We look for the biaxial strain in the (100) plane at which MgCoO2 (Pmmm) has a density of 5.565 g/cm³. A deviation of up to 0.010 g/cm³ is accepted. The calculations use LDA in GPAW. Runs can be carried out at -2, -1, 0, +1 and +2 % and at no other settings.

A first calculation at +1 % yields 5.369 g/cm³. The last value was too low. It is known that stretching a crystal usually lowers its density. We therefore try −1 %. With this setting the result is 5.503 g/cm³. A straight line through the two latest runs suggests about −1.9 %. The run is made at −2 %, the closest available setting. It gives 5.568 g/cm³. The result lies within the tolerance. The search took three runs in total.